### Picking out a crystal of wanted elastic constant C44 from crystals that contain bismuth

We search 10 crystals that contain bismuth for one with an elastic constant C44 of 25.71 GPa, within 2.00 GPa, computing candidates one by one with PBEsol in VASP 6.6.1.

Known values of the mean nearest-neighbour distance, taken from earlier calculations, are given for all candidates in the table.

```
candidate   structure  mean nearest-neighbour distance (Å)
Al5BiP4           I-4                                2.404
In4BiP3         P-43m                                2.613
LiBiBr6           R-3                                2.663
In4BiP3         I-42m                                2.593
Rb3Bi           Fm-3m                                3.860
Li6BiSb          R-3m                                2.819
CsBiSe2          R-3m                                3.106
NaTiSnBiO6         R3                                2.055
Cu3Bi2          P-3m1                                2.639
LuBi2ClO4      P4/mmm                                2.373
```

Among crystals that contain bismuth, a larger mean nearest-neighbour distance has mostly gone with a lower elastic constant C44 in earlier results, and the search uses this as a guide. Starting from NaTiSnBiO6, the calculated elastic constant C44 is 70.55 GPa. Too high. Moving to a larger mean nearest-neighbour distance, we try CsBiSe2 (3.106 Å) and get 23.24 GPa. The value lies below the target. Next is Li6BiSb, whose mean nearest-neighbour distance of 2.819 Å is smaller, and it gives 22.20 GPa. The result of Li6BiSb moved away from the target, against the rule of thumb, so mean nearest-neighbour distance is not all that counts. The search continues. With the result too low, we turn to LiBiBr6, which has a smaller mean nearest-neighbour distance (2.663 Å). Result: 1.26 GPa. This run on LiBiBr6 went the wrong way, showing that mean nearest-neighbour distance is not the only factor. We continue the search. Since the result falls short, the next pick has a smaller mean nearest-neighbour distance: LuBi2ClO4 at 2.373 Å, yielding 25.05 GPa. This crystal is the one sought, so the search ends after five runs.